## Share of S replaced by Se and the maximum zone-centre vibration frequency of MgS (rock salt)

The share of S replaced by Se is varied until the calculated maximum zone-centre vibration frequency of MgS (rock salt) comes within 4.0 cm⁻¹ of 252.1 cm⁻¹. All runs use PBE in VASP. The setting can take only the values 0, 50, 75 and 100 %, and no others are available for calculation.

The first run, at 100 %, gives 207.9 cm⁻¹.
The value from the first run was too low, and that run already used an extreme setting. So the search can only go one way. 50 % comes next and gives 251.1 cm⁻¹.
As this is within the tolerance of the target value, no further runs were made. The search required two runs.